The question here concerns Ti3Co3Si2Ge (P-62m): for what biaxial strain in the (0001) plane is its density of states near the Fermi level equal to 0.74 states/eV per atom, within 0.01 states/eV per atom? I address it with PBE, as implemented in VASP 6.6.1. Calculations are available only at the following settings: -1.6, -0.8, 0, +0.8 and +1.6 %.

The first run, at 0 %, gives 0.78 states/eV per atom. Being above the target, this result calls for a second run to establish the direction. At -1.6 % I obtain 0.71 states/eV per atom. Drawing a straight line through the two most recent points, I expect the target at about -0.91 %. The nearest setting I can use is -0.8 %, giving 0.74 states/eV per atom. With this result inside the tolerance, no further runs are needed. The search took three runs.